## A crystal of specified maximum gap near the Fermi level from zinc-doped crystals

Which of 8 zinc-doped crystals has a maximum gap near the Fermi level of 3.340 eV, within 0.060 eV? The maximum gap near the Fermi level is calculated with LDA in GPAW, one candidate at a time. For each candidate, the distance to the site's neighbours from earlier calculations is as follows.

```
candidate  crystal structure                                                               defect  mean distance to neighbours (Å)
GaP                      R3m  Zn-doped, +1.6% biaxial strain in the (111) plane, cell of 32 atoms                             2.35
Al2InN3               Cmc2_1                                           Zn-doped, cell of 24 atoms                             2.00
Ga6SeS5                    –                                    Zn-doped, sheet, cell of 36 atoms                             2.32
AlBN2                      –                                    Zn-doped, sheet, cell of 32 atoms                             1.85
Al3BAs4                  R3m                                           Zn-doped, cell of 32 atoms                             2.37
GaCuSe2                I-42d                                           Zn-doped, cell of 32 atoms                             2.40
NaLi3S2                Fd-3m                                           Zn-doped, cell of 24 atoms                             2.65
AgAuF4                I4/mcm                                           Zn-doped, cell of 24 atoms                             2.16
```

In earlier results for zinc-doped crystals, the maximum gap near the Fermi level is mostly smaller where the distance to the site's neighbours is larger. Candidates are chosen accordingly.

Starting with Zn-doped AgAuF4 gives 0.578 eV. To bring the value up, Zn-doped AlBN2 with a smaller distance to the site's neighbours (1.85 Å) is calculated next: 3.348 eV. This crystal meets the target 3.340 eV within the tolerance and ends the search after two runs.